Question: which of 13 crystals that contain lanthanum has a formation energy of −2.6408 eV/atom, within 0.1000 eV/atom? The formation energy is calculated for one candidate at a time, with SevenNet-l3i5 in SevenNet. Listed here: mean nearest-neighbour distance for every candidate, taken from earlier calculations.

```
candidate,mean nearest-neighbour distance (Å)
LaLu3Zr4O14 (R-3m),2.15
LaScTa2O8 (Cm),1.99
Sr2LaRuO6 (R-3),2.14
LaLuAl2O6 (Fm-3m),2.03
La2HSeSF (P3m1),2.62
La2TiMnS6 (Fm-3m),2.50
NaLaZr2O6 (I-42m),2.21
La2Te2S (P-3m1),3.11
LaAl2Ni (Cmmm),2.65
LaYAl2S6 (R32),2.48
LaTiSbO6 (P312),2.04
LaScNb2O8 (I-4),1.98
LaAl3 (P6_3/mmc),2.90
```

Among crystals that contain lanthanum, a larger mean nearest-neighbour distance mostly goes with a higher formation energy, according to earlier results. The choice follows this.

First candidate: La2HSeSF, with a formation energy of −2.3101 eV/atom. Since the value is too high, a crystal with a smaller mean nearest-neighbour distance is chosen next. This is LaYAl2S6, with 2.48 Å, and it gives −1.4774 eV/atom. LaYAl2S6 does not fit the trend and moves the value away from the target. The mean nearest-neighbour distance cannot be the whole story. To bring the value down, LaTiSbO6 is chosen (mean nearest-neighbour distance 2.04 Å, smaller). Result: −2.6215 eV/atom. This is the crystal that was looked for, so the search stops here.